The question was which of 10 crystals of the Cu3Au type had a density of states near the Fermi level of 0.602 states/eV per atom, within 0.010 states/eV per atom. We calculated the density of states near the Fermi level one candidate at a time, with LDA in SIESTA 5.4.2. Earlier calculations had already given us the mean nearest-neighbour distance of all the candidates. They are listed here.

```
candidate  mean nearest-neighbour distance (Å)
LiAl3                                    2.805
Al3Co                                    2.633
Au3Pd                                    2.830
AuPd3                                    2.745
AgMo3                                    2.776
ScAl3                                    2.851
VZn3                                     2.617
Au3Sn                                    2.951
CuMo3                                    2.708
LiGa3                                    2.798
```

Earlier results for crystals of the Cu3Au type showed that those with a larger mean nearest-neighbour distance mostly had a lower density of states near the Fermi level. We used that to guide the choice. The first candidate was Au3Sn, and its density of states near the Fermi level came out as 0.344 states/eV per atom. That was too low, so the next crystal had a smaller mean nearest-neighbour distance. It was ScAl3, with 2.851 Å, and it gave 0.301 states/eV per atom. ScAl3 broke the rule of thumb and moved away from the target, so more than mean nearest-neighbour distance was at play. The search went on. To bring the value up, the next pick had a smaller mean nearest-neighbour distance. It was AuPd3, whose mean nearest-neighbour distance was 2.745 Å, and the result was 1.194 states/eV per atom. The linear estimate from the last two results gave a mean nearest-neighbour distance of about 2.815 Å for the target. Nearest among the rest was LiAl3, at 2.805 Å, with a result of 0.320 states/eV per atom. We drew a straight line through the last two points, which hit the target at a mean nearest-neighbour distance of about 2.786 Å. The closest remaining candidate was AgMo3 (2.776 Å), and it came out at 0.597 states/eV per atom. So this crystal was the one, and the search ended.